I wanted to find, among 10 crystals that contain gallium, one with a minimum direct gap of 0.95 eV give or take 0.09 eV. Each candidate was calculated in turn with HSE06 in VASP 6.6.1. I took the crystal structures from an earlier relaxation with r2SCAN and did not relax them again. Here are the candidates with their known mean atomic mass:

| candidate | structure | mean atomic mass (u) |
|---|---|---|
| Ga2InN3 | Imm2 | 49 |
| Sc2GaInN4 | Cmmm | 41 |
| MgGaInO4 | R3m | 39 |
| AlGaTlP3 | P3m1 | 66 |
| GaBAsN | Pmn2_1 | 42 |
| Ga4SbAs2P | P-42m | 73 |
| Ga3In2As5 | Cm | 81 |
| Ga2InSb2As | I-4m2 | 95 |
| Ba4Y2ScGaSe10 | Cm | 91 |
| ScGa2N3 | Immm | 38 |

For crystals that contain gallium, earlier results show that those with a higher mean atomic mass mostly have a smaller minimum direct gap, so I used that to guide the choice. For Ga2InSb2As, my first candidate, the minimum direct gap is 0.40 eV. That is too low. The next candidate has a lower mean atomic mass. It is Ga3In2As5, at 81 u, and it gives 0.81 eV. A straight line through the last two results puts the target at a mean atomic mass of about 76 u. Of the candidates left, Ga4SbAs2P comes nearest with 73 u, and it gives 0.92 eV. This is the one, and the search ends here.